**Crystals that contain titanium: picking a crystal with the desired formation energy**

Among 10 crystals that contain titanium, I looked for one with a formation energy of −2.9517 eV/atom to within 0.1000 eV/atom, running r2SCAN in VASP 6.6.1 on one candidate after the other. The mean nearest-neighbour distance of each candidate is already known from earlier calculations:

```
candidate,structure,mean nearest-neighbour distance (Å)
TiCuPtW,P4mm,2.647
Ca2TiNbO6,P4/mmm,2.098
TiCd,CsCl type,2.886
HfTiO4,Pc,1.922
TiPbSe3,P4mm,2.527
Ti2CN,C2/m,2.124
KLaZrTiO6,I-4,2.109
Ti2Mo2CN3,R3m,2.114
TiNb3O8,Pmmm,2.001
TiTaWC,P-6m2,2.324
```

In earlier results for crystals that contain titanium, the mean nearest-neighbour distance and the formation energy mostly rise together. A larger mean nearest-neighbour distance therefore points to a higher formation energy, and that guides the choice.

1. I started with Ti2Mo2CN3 and got a formation energy of −0.9972 eV/atom.
2. Too high. The next candidate is TiNb3O8, whose mean nearest-neighbour distance is smaller at 2.001 Å, and it gives −2.9327 eV/atom.

The value is acceptably close to −2.9517 eV/atom, which makes this crystal the answer.